**Finding the biaxial strain in the (0001) plane that gives Sc2AlIn2N5 (R3m) a target band gap**

The aim is to find the biaxial strain in the (0001) plane at which Sc2AlIn2N5 (R3m) has a band gap of 0.998 eV to within 0.002 eV, using PBEsol in Quantum ESPRESSO. We can carry out calculations at -0.8, 0, +0.8 and +1.6 %, and at no other settings.

A first calculation at 0 % yields 0.929 eV.

The value lies below the target, so a second point at +0.8 % was calculated to fix the direction. It gives 0.998 eV. This is close enough to 0.998 eV, and the search ends after two runs.